This protocol describes a search through 14 crystals of four elements for a band gap of 4.223 eV, within 0.100 eV. The candidates are calculated one by one with GPAW at the HSE06@PBE level. The crystal structures had been relaxed with PBEsol before these calculations. Before the search, the mean atomic mass of each candidate is available. The values are these:

| candidate | structure | mean atomic mass (u) |
|---|---|---|
| Ba2NaTlI6 | P4/mmm | 126.3 |
| Mg3ZnSeS3 | Amm2 | 39.2 |
| HfSiSn2O8 | Cmmm | 47.7 |
| Rb2SnBrCl5 | I4mm | 60.8 |
| Li4PbSe2I2 | P4/mmm | 71.9 |
| MgHf2CdO6 | Pmn2_1 | 59.0 |
| ZnGeSn2O6 | R3 | 47.1 |
| NaAuRe2O8 | I-4 | 60.0 |
| BeCd2Te2S | I-4m2 | 86.8 |
| Al3In3As5P | Cm | 69.2 |
| LiAgP2S6 | C2 | 36.9 |
| KTlPb2I6 | P4/mmm | 141.9 |
| YAlGa2N4 | P-42m | 38.9 |
| Mg4SiGe3N8 | P1 | 28.5 |

Among crystals of four elements, a higher mean atomic mass mostly goes with a smaller band gap, as earlier results show. We use this to choose which candidate to calculate. We begin with BeCd2Te2S. Result: 1.733 eV. The result is below the target. We therefore choose a candidate with a lower mean atomic mass, namely LiAgP2S6 (36.9 u), and obtain 2.334 eV. Since we are below the target, we move to a lower mean atomic mass. Mg4SiGe3N8, at 28.5 u, gives 4.539 eV. Here the search is closed with a negative result. The wanted crystal, aimed at 4.223 eV, should have a mean atomic mass from 28.5 u to 36.9 u, judging by the guiding rule and the data at hand. No untried candidate has a mean atomic mass there. Of all three runs, the one closest to the goal gave 4.539 eV for Mg4SiGe3N8.